To find the pressure giving FeCo6Pt7 (P4/mmm) a volume per atom of 12.612 Å³ (tolerance 0.030 Å³), a series of EAM calculations was run in LAMMPS. Calculations are available only at the following settings: 0, 2.5, 5 and 10 GPa.

At 0 GPa, the calculated value is 12.870 Å³. The last value is too high. Because pressure lowers the volume per atom, the search moves to 2.5 GPa. The result there is 12.733 Å³.

A straight line through the last two runs reaches the target at about 4.7 GPa. The nearest available setting is 5 GPa, which gives 12.601 Å³. This meets the target of 12.612 Å³ within the tolerance, and the search stops here.